# Finding a target density within crystals of space group R-3m that contain germanium

Which of 13 crystals of space group R-3m that contain germanium has a density of 4.79 g/cm³, within 0.20 g/cm³? Candidates are calculated one by one with PBE in VASP.

Candidates with their known mean atomic mass:

```
candidate,mean atomic mass (u)
SiGe7,67.06
Tl2Cu2GeTe,122.68
Ge4P,64.30
Zr2WGe2,102.31
RbGe2,76.91
Y2GeS4,54.10
SiGe,50.36
Ge2Te3O,90.68
CaGeF2,37.68
Ge4Sn,81.85
SiGe3,61.49
GeBr4,78.45
Si7Ge,33.65
```

For crystals of space group R-3m that contain germanium, a higher mean atomic mass has mostly come with a higher density in earlier results, and the choice uses this.

1. To begin, Zr2WGe2 was calculated. It gives 7.66 g/cm³.
2. To bring the value down, the next candidate has a lower mean atomic mass: SiGe3 (61.49 u). It returns 4.47 g/cm³.
3. A straight line through the last two results puts the target at a mean atomic mass of about 65.58 u. Closest among those left is Ge4P (64.30 u), which gives 4.77 g/cm³.

That matches 4.79 g/cm³ within the tolerance, so this is the crystal.